We searched for the biaxial strain in the (10-10) plane that gave Ga5SbAs2P2 (R3m) a volume per atom of 22.367 Å³, within 0.050 Å³. The calculations used PET-MAD-S 1.6+D3(BJ) in UPET 0.3.1. Runs were possible only at -2.4, -1.6, -0.8 and 0 %.

The first run was at 0 %. It gave 22.523 Å³.
So far the result was too high. It is known that stretching a crystal usually gives it more volume. That pointed to -0.8 % as the next setting. The run gave 22.283 Å³.
-0.8 % and 0 % were neighbouring settings. The target of 22.367 Å³ lay between their results. Neither result was within the tolerance. The closer one was -0.8 %, at 22.283 Å³. A straight line between the two results reached the target at about -0.52 %.